Which of 12 crystals that contain gallium has a formation energy of -1.626 eV/atom, within 0.090 eV/atom? I calculate the formation energy one candidate at a time with PBEsol in Quantum ESPRESSO. For each candidate, the mean nearest-neighbour distance is already known from earlier calculations:

| candidate | structure | mean nearest-neighbour distance (Å) |
|---|---|---|
| Ga3As2PO12 | C2 | 1.69 |
| AlGa3P2N2 | Cmm2 | 2.07 |
| Al2GaAs2P | P3m1 | 2.41 |
| Na2GaCoO4 | C2/m | 2.05 |
| Al2Ga5BiO12 | R3 | 1.93 |
| Sr2TaGaO6 | I4/m | 2.10 |
| GaInCu2Se4 | I-4 | 2.42 |
| AlGa3Sb2As2 | Cm | 2.50 |
| Mg3GaC | Pm-3m | 2.37 |
| VGaS2 | R-3m | 2.40 |
| Ga3In3Sb2N4 | Cm | 2.13 |
| Nb2GaInO8 | P2 | 1.94 |

Guide for the choice: in earlier results for crystals that contain gallium, crystals with a larger mean nearest-neighbour distance have mostly had a higher formation energy.

1. The search begins with Al2Ga5BiO12, with a formation energy of -2.054 eV/atom.
2. The result is below the target. Next is Na2GaCoO4, whose mean nearest-neighbour distance is larger at 2.05 Å. It gives -1.626 eV/atom.

This is the crystal I was looking for, so the search ends here.